There are 16 crystals that contain magnesium to choose from, and the aim is a formation energy of −1.883 eV/atom, within 0.070 eV/atom. Each candidate's formation energy is computed separately at the HSE06 level in VASP.

From earlier work, the volume per atom is available for each of the candidates, and is collected in the following table.

| candidate | structure | volume per atom (Å³) |
|---|---|---|
| Ba2MgO3 | P-3m1 | 16.777 |
| Mg2SiGeO6 | C2/m | 8.568 |
| Mg2ZnAs2 | P3m1 | 20.060 |
| Mg3ZnSe2S2 | Pm | 23.617 |
| MgZn2O3 | P-3m1 | 9.645 |
| MgVPO6 | Cm | 12.127 |
| MgZn3Se4 | P-4m2 | 23.889 |
| CaMgInAgSe4 | I-4 | 29.427 |
| LuMgNO | P4/mmm | 11.980 |
| MgSnSbP | I2_12_12_1 | 29.253 |
| Mg2AlAgS4 | Ama2 | 22.053 |
| MgNbVO6 | Cm | 11.694 |
| Na2MgSnSe3S | Cm | 28.898 |
| Mg2Zn3Se4S | R3m | 23.637 |
| Mg5HgSe2S4 | P3m1 | 24.348 |
| LaMgNO | P4/mmm | 15.213 |

In earlier results for crystals that contain magnesium, the volumes per atom and formation energies have mostly risen together, a larger volume per atom usually meaning a higher formation energy. The selection follows this pattern.

For LuMgNO, the first crystal calculated, the formation energy is −2.250 eV/atom. To raise the result, a candidate with a larger volume per atom is needed, and LaMgNO (15.213 Å³) is calculated next, giving −1.815 eV/atom. This is the crystal that was sought, and the search ends after two runs.